**Which of the crystals that contain cadmium has the wanted band gap**

The goal is to find which of 12 crystals that contain cadmium has a band gap of 0.837 eV, within 0.100 eV. The band gap is calculated with TPSS in VASP, one candidate at a time. The structures used here come from an earlier relaxation with PBEsol. The following table gives the mean atomic mass of each candidate, which is already known.

| candidate | structure | mean atomic mass (u) |
|---|---|---|
| Cd3TeSe2 | P3m1 | 103.80 |
| Cd4TeSe3 | R-3m | 101.77 |
| Mg2CdCu3P4 | P-42m | 47.56 |
| MgCd5S6 | P3m1 | 64.89 |
| Mg5Cd3S8 | P-42m | 44.70 |
| Na4MgCdCl8 | P2/m | 36.59 |
| ZnCd3Te4 | P-4m2 | 114.13 |
| CdSe | zinc blende | 95.69 |
| Cd5Te2Se2S | Imm2 | 100.73 |
| MnCdTe2 | Pmmm | 105.64 |
| V2Cd2O7 | Fd-3m | 39.88 |
| Mg5Cd3S8 | Cmm2 | 44.70 |

Among crystals that contain cadmium, a higher mean atomic mass mostly goes with a smaller band gap. This is known from earlier results. It helps us choose the next candidate.

First, MgCd5S6 is calculated. The result is 1.607 eV. This is too high. The next choice is CdSe, which has a higher mean atomic mass of 95.69 u. Its result is 0.819 eV. The target of 0.837 eV is met within the tolerance. The search over crystals took two runs.